Find the share of Pd replaced by Ir for which the transverse speed of sound of Pd (fcc) is 1.94 km/s, to within 0.06 km/s. The transverse speed of sound comes from PBE calculations in VASP. The available settings are 0, 25, 50, 75 and 100 %. There are no runs at any other setting.

The first run is at 75 % and gives 2.70 km/s. That is too high, and one run does not tell us which way to go. So a second run at 50 %: it gives 2.62 km/s. The last step helped but fell short, so 25 % next. It gives 2.44 km/s. Right direction, too short a step. So we go on to 0 %, which gives 1.91 km/s. Inside the tolerance. The search finishes after four runs. Between the runs, interpolation puts exactly 1.94 km/s at roughly 1.4 %.